**Crystals that contain aluminium with a given mean nearest-neighbour distance**

Which of 12 crystals that contain aluminium has a mean nearest-neighbour distance of 2.5058 Å, within 0.0100 Å? The mean nearest-neighbour distance is calculated for one candidate at a time with PBEsol in the unnamed code. The mean atomic mass of each candidate is already known:

<table>
<tr><th>candidate</th><th>mean atomic mass (u)</th></tr>
<tr><td>AlGaBSb3 (Imm2)</td><td>79</td></tr>
<tr><td>AlAgSi (P4/nmm)</td><td>54</td></tr>
<tr><td>Al3NiRh2 (P4/mmm)</td><td>58</td></tr>
<tr><td>Al2Fe6C (P4/mmm)</td><td>45</td></tr>
<tr><td>AlInBi2 (Amm2)</td><td>140</td></tr>
<tr><td>Be3Al (P-6m2)</td><td>14</td></tr>
<tr><td>Al6Cu5Ag (Pmmm)</td><td>49</td></tr>
<tr><td>AlAgTeSe (I2_12_12_1)</td><td>85</td></tr>
<tr><td>Al2CoCu (P4/mmm)</td><td>44</td></tr>
<tr><td>AlCu3 (P2_1/m)</td><td>54</td></tr>
<tr><td>Al5GaAs3P3 (P3m1)</td><td>44</td></tr>
<tr><td>AlGa3Sb2As2 (Cmm2)</td><td>79</td></tr>
</table>

Candidates are selected according to a trend among crystals that contain aluminium: earlier results show that a higher mean atomic mass mostly goes with a larger mean nearest-neighbour distance.

Calculation begins with AlInBi2, whose mean nearest-neighbour distance is 3.0328 Å. The value is too high. Al3NiRh2 is calculated next, because its mean atomic mass of 58 u is lower. The result is 2.5334 Å. Too high, so the search turns to a lower mean atomic mass, choosing AlAgSi (54 u), which gives 2.5108 Å. This crystal is therefore the one sought, and the search ends.